We calculate the electron affinity of 8 films with (10-10) faces one after another, with PBE+D3(BJ) in SIESTA, until one lands within 0.050 eV of 3.805 eV. All structures were relaxed with PBEsol before these calculations.

The table lists the band gap of every candidate, taken from earlier calculations.

| candidate | crystal structure | film | band gap (eV) |
|---|---|---|---|
| GaSb(10-10) | wurtzite | 3.7 Å | 1.315 |
| ZnTe(10-10) | wurtzite | 11.1 Å | 2.011 |
| CdO(10-10) | wurtzite | 9.4 Å | 0.468 |
| GaInO3(10-10) | P6_3/mmc | 5.8 Å | 1.373 |
| AlP(10-10) | wurtzite | 6.7 Å | 1.827 |
| CdSe(10-10) | wurtzite | 14.9 Å | 1.268 |
| AlInCu2O4(10-10) | P-3m1 | 10.6 Å | 0.526 |
| In6SbAs2P3(10-10) | P31m | 12.8 Å | 1.020 |

Earlier results on films with (10-10) faces guide the selection. Where the band gap is larger, the electron affinity is mostly smaller.

We start with CdSe(10-10). Its electron affinity comes out as 4.467 eV.

Since the value is too high, we choose ZnTe(10-10), whose band gap is larger at 2.011 eV. Its result is 3.062 eV.

The value is too low. Next comes GaInO3(10-10), with a smaller band gap of 1.373 eV, and it gives 4.831 eV.

By a straight line through the last two results, the target lies near a band gap of 1.743 eV. Closest among those left is AlP(10-10) with 1.827 eV, and it gives 3.824 eV.

The value falls within the tolerance, which makes this the crystal the search looks for.